For Cr3Ga (Pm-3n), we search for the share of Cr replaced by Nb that brings the volume per atom to 14.23 Å³. A result within 0.30 Å³ counts as a match. The method is PET-OMat-S, and the program is UPET. Only the following settings are possible for the runs: 0, 33.3, 50, 83.3 and 100 %.

At 100 %, the first run gives 17.50 Å³. The search started at one end of the range, and the result was too high. That leaves only the settings on one side. I chose 50 % for the next run. The result was 14.87 Å³.

Fitting a straight line to the last two runs, we expect the target at about 38 %. We run at 33.3 %, as close as we can get. The result is 14.05 Å³. This is within the tolerance, and the search is finished.

Table of all runs, in the order they were carried out:

| share replaced (%) | volume per atom (Å³) |
|---|---|
| 100 | 17.50 |
| 50 | 14.87 |
| 33.3 | 14.05 |